Using the unnamed code with PBEsol, we determine the thickness of a film with (100) faces at which the band gap of ZnHgSe2 (Pna2_1) comes to 1.47 eV, allowing a tolerance of 0.04 eV. Runs are limited to 3.6, 7.2, 10.7 and 14.3 Å, and no intermediate settings are available.

Starting at 10.7 Å, we obtain 0.85 eV. The value falls short of the target. Since one run alone does not indicate the direction, we try 3.6 Å next and obtain 1.44 eV. This lies within the tolerance, and the search is complete after two runs in total.